The task is to find, among 11 crystals that contain potassium, one whose band gap is 6.13 eV, within 0.20 eV. I calculate candidates one by one with PBE0 in Quantum ESPRESSO 7.5. For the structures, I rely on relaxations done with r2SCAN before the present calculations.

Each candidate's mean atomic mass, already known beforehand, is in the table below.

| candidate | mean atomic mass (u) |
|---|---|
| KCdCClO3 (P-6m2) | 35 |
| K2Ag4S3 (C2/m) | 67 |
| KCdCO3F (P-6m2) | 33 |
| CsKF2 (P4/mmm) | 53 |
| KF (rock salt) | 29 |
| K2BrClO6 (R3m) | 29 |
| KClO3 (R3m) | 25 |
| KNiF3 (cubic perovskite) | 31 |
| RbKH2 (P4/mmm) | 32 |
| KBrO3 (R3m) | 33 |
| KNaAg4S3 (Cm) | 66 |

I let earlier results for crystals that contain potassium guide the choice. In those, the band gap is mostly smaller where the mean atomic mass is higher.

1. The first candidate is KCdCO3F, with a band gap of 4.38 eV.
2. The result falls short, so a crystal with a lower mean atomic mass comes next. For KClO3 (25 u) I get 7.59 eV.
3. The value is too high. Next is RbKH2, with a higher mean atomic mass of 32 u, and it gives 4.57 eV.
4. Too low, so I move to a lower mean atomic mass. KF has 29 u and comes out at 9.02 eV.
5. A straight line through the last two results puts the target at a mean atomic mass of about 31 u. Of the crystals left, KNiF3 comes nearest (31 u), and it gives 6.11 eV.

It falls within the tolerance, so this crystal is the one, found after five runs.